A target mean nearest-neighbour distance among crystals that contain chromium

The task is to find which of 11 crystals that contain chromium has a mean nearest-neighbour distance of 2.1734 Å, within 0.0200 Å. The mean nearest-neighbour distance is calculated for one candidate at a time, with MACE-MPA-0 in MACE. The following list gives the known mean atomic mass for all candidates.

```
candidate,mean atomic mass (u)
LiCr2InF8 (I422),31.5
NbCrSiC (P4/mmm),46.2
HfCrCN (P4/mmm),64.1
Nb2CrCN2 (Imm2),46.3
VCr2Sn (Ama2),68.4
TiCrCN (Pmmm),31.5
TaCrN2 (Pmm2),65.2
TiCrAgS4 (Imma),48.0
Nb4CrN5 (R-3m),49.4
CrSiO4 (Cmmm),24.0
Y2CrCoO6 (P-6m2),38.5
```

For crystals that contain chromium, earlier results indicate that the mean atomic mass and the mean nearest-neighbour distance mostly rise together, with a higher mean atomic mass going with a larger mean nearest-neighbour distance. We let this guide the search.

VCr2Sn is calculated first, and its mean nearest-neighbour distance is 2.4079 Å.

That is too high, so the next candidate should have a lower mean atomic mass: Nb4CrN5, with 49.4 u, which gives 2.1663 Å.

This crystal satisfies the target of 2.1734 Å, which ends the search.